**Which of the crystals of space group P3m1 has the wanted elastic constant C13?**

Which of 10 crystals of space group P3m1 has an elastic constant C13 of 91.98 GPa, to within 2.00 GPa? We calculate the elastic constant C13 for one candidate at a time, using SevenNet-0 in SevenNet. The table below lists, for each candidate, the mean nearest-neighbour distance obtained in earlier calculations.

| candidate | mean nearest-neighbour distance (Å) |
|---|---|
| ZrSi5C6 | 1.9068 |
| MgCoO2 | 1.9915 |
| LuScO3 | 2.1582 |
| MgZn2CdO4 | 2.0184 |
| YAlIn2N4 | 2.0964 |
| Si4GeSnC4 | 1.9675 |
| In2SbP | 2.6540 |
| Al3CuPt | 2.4963 |
| LaYO3 | 2.3437 |
| Al6AsP5 | 2.3873 |

Earlier results for crystals of space group P3m1 show that mean nearest-neighbour distance and elastic constant C13 mostly move in opposite directions, so that a larger mean nearest-neighbour distance tends to go with a smaller value of elastic constant C13. We use this to guide the choice among the candidates. For Si4GeSnC4, our first candidate, the result is 101.10 GPa. This is too high, so we turn to a crystal with a larger mean nearest-neighbour distance: YAlIn2N4, whose mean nearest-neighbour distance is 2.0964 Å. It gives 82.03 GPa. If the last two results are joined by a straight line, the target falls at a mean nearest-neighbour distance of about 2.0291 Å. The remaining candidate closest to this is MgZn2CdO4, with 2.0184 Å, and we find 86.43 GPa. That falls short, so we pick a candidate with a smaller mean nearest-neighbour distance, namely MgCoO2 (1.9915 Å), which yields 91.93 GPa. With this result the search ends, since the crystal matches the target of 91.98 GPa.